# Longitudinal speed of sound across crystals of four elements

The question is which of 9 crystals of four elements has a longitudinal speed of sound of 6.9 km/s, within 0.1 km/s. I calculated the longitudinal speed of sound for one candidate at a time, with SevenNet-l3i5+D3(BJ) in SevenNet.

The mean atomic mass is already known for each candidate. Here it is:

```
candidate   structure  mean atomic mass (u)
ScAlCu2O4        P2/m                    33
Ba2ZrSnO6      P4/mmm                    58
HfTiPb2O6        P4mm                    74
LaTaPb2O6        C2/m                    83
In2SiGeO7          Cm                    40
HfZn4SiO8         I-4                    43
Li2AlGaGe2        R3m                    43
TaBi2AsO8        P2/c                    67
ScAlGa2S6          R3                    40
```

Earlier results for crystals of four elements show that those with a higher mean atomic mass mostly have a lower longitudinal speed of sound. I used that to choose among the candidates.

The search began with In2SiGeO7. That gives 6.1 km/s. The result is below the target. I moved to a crystal with a lower mean atomic mass, ScAlCu2O4 with 33 u. It comes out at 6.9 km/s. That matches the target of 6.9 km/s. The search ends with this crystal, after two runs.